# On the density of crystals of space group I4/mmm and the search for a target value

To identify which of 15 crystals of space group I4/mmm has a density of 6.63 g/cm³ within 0.40 g/cm³, we compute the density of individual candidates sequentially with r2SCAN in VASP. Known values of mean atomic mass for the candidates are given below.

```
candidate  mean atomic mass (u)
Hf                       178.49
Sc                        44.96
BaBe3                     41.09
Ir2SiB2                   86.83
MoSi2                     50.71
CaFe2As2                  60.32
Sb                       121.76
LaC2                      54.31
CsH                       66.96
CaRh2P2                   61.57
WSi2                      80.00
Bi                       208.98
Ti3Pt5                   139.88
Ti3Au                     85.14
SrMg3O4                   28.07
```

As earlier results for crystals of space group I4/mmm show, candidates whose mean atomic mass is higher usually have a density that is higher as well. The search is steered by this trend. The search starts with Bi, which gives 11.14 g/cm³. With the result too high, Ti3Pt5 is selected for its lower mean atomic mass (139.88 u). Its calculated value is 15.31 g/cm³. The result for Ti3Pt5 moved away from the target, contrary to the rule of thumb, indicating that the mean atomic mass is not the only factor. The search continues. With the result too high, SrMg3O4 is selected for its lower mean atomic mass (28.07 u). Its calculated value is 3.98 g/cm³. A linear estimate from the two most recent results suggests a mean atomic mass of approximately 54.22 u. The nearest remaining candidate is LaC2, with 54.31 u, which yields 5.28 g/cm³. The linear estimate based on the preceding two results gives a mean atomic mass of roughly 81.56 u. We therefore calculate WSi2 (80.00 u), the closest remaining candidate, and obtain 9.89 g/cm³. A straight line through the last two results places the target at a mean atomic mass of about 61.83 u. Among the remaining candidates, CaRh2P2 (61.57 u) comes closest and gives 6.56 g/cm³. This identifies the crystal sought, and no further candidates need to be examined.